# Selecting a crystal from the crystals of three elements by its effective electron mass

We sought which of 11 crystals of three elements has an effective electron mass of 0.56 mₑ, within 0.08 mₑ, calculating the effective electron mass one candidate at a time with HSE06 in the unnamed code. Earlier calculations provide the band gap for every candidate, as summarized below.

```
candidate         band gap (eV)
BaReF6 (R-3m)               4.1
YScO3 (Pmn2_1)              3.7
Ga3In2N5 (R3m)              1.3
Al2AsP (P2_1/m)             1.0
GdGa3O6 (C2/m)              4.4
SiPb2O4 (I4/mmm)            2.1
Zn2HgSe3 (P1)               1.0
ScAgO2 (R-3m)               3.5
MnNiF6 (R-3)                3.8
CaPbO3 (R-3)                2.9
MgAs2O6 (C2/m)              4.6
```

Among crystals of three elements, a larger band gap has mostly gone with a larger effective electron mass in earlier results, and the choice of candidates is guided by this.

The first candidate is Ga3In2N5, with a calculated effective electron mass of 0.13 mₑ. Since the result falls short of the target, we moved to a larger band gap and calculated SiPb2O4 (2.1 eV), obtaining 0.33 mₑ. A linear estimate from the last two results places the target near a band gap of 3.0 eV. The closest remaining candidate is CaPbO3, with 2.9 eV. It gives 0.38 mₑ. The value lies below the target, and the next candidate, ScAgO2, has a larger band gap of 3.5 eV. It yields 0.60 mₑ. With this result, the search has found the crystal it was looking for, after four runs.